### Search for the share of Ni replaced by Pt that gives Ni4Si3Ge (Pm) a target formation energy

The question is at which share of Ni replaced by Pt the formation energy of Ni4Si3Ge (Pm) reaches -0.555 eV/atom, within 0.009 eV/atom. Calculations with PET-OMat-S in UPET 0.3.1 answer it. Calculations can be performed at 0, 25, 50, 75 and 100 % and at no other setting.

A first run at 25 % gives -0.467 eV/atom.

The result lies above the target. The direction of change is not yet known. A second run follows at 75 %. It gives -0.559 eV/atom.

This value is within the tolerance around the target of -0.555 eV/atom. The search is complete after two runs.

By interpolation, the setting for exactly -0.555 eV/atom is about 72.8 %.